Calculations with HSE06 in VASP are made for one candidate after another, to find which of 10 crystals that contain nitrogen has a minimum direct gap of 3.3 eV within 0.2 eV. The structures used were those relaxed previously with PBE, a separate method. The table below gives the known mean atomic mass of every candidate.

| candidate | structure | mean atomic mass (u) |
|---|---|---|
| BN | zinc blende | 12.4 |
| Hf5GeN8 | I-4 | 76.9 |
| Y2Sc3GaN6 | R3 | 38.9 |
| Al7InP4N4 | Cm | 30.2 |
| Sc4AlInN6 | Cmmm | 33.8 |
| Sc8GaInN10 | P-1 | 34.2 |
| Si2N2O | Imm2 | 20.0 |
| Si3N4 | P31c | 20.0 |
| Al2BAsN4 | Pm | 24.5 |
| InAlN2 | R3m | 42.5 |

Within crystals that contain nitrogen, earlier data show that crystals with a higher mean atomic mass mostly have a smaller minimum direct gap. This is used to direct the search.

For the first candidate, Al7InP4N4, the minimum direct gap is found to be 1.1 eV. The result falls short of the target, so the search turns to a lower mean atomic mass. With Si2N2O, whose mean atomic mass is 20.0 u, the value is 6.2 eV. A straight line through the last two results puts the target at a mean atomic mass of about 25.8 u. Of the candidates left, Al2BAsN4 comes nearest (24.5 u), and it gives 3.3 eV. This crystal fulfils the requirement. No further candidates are examined.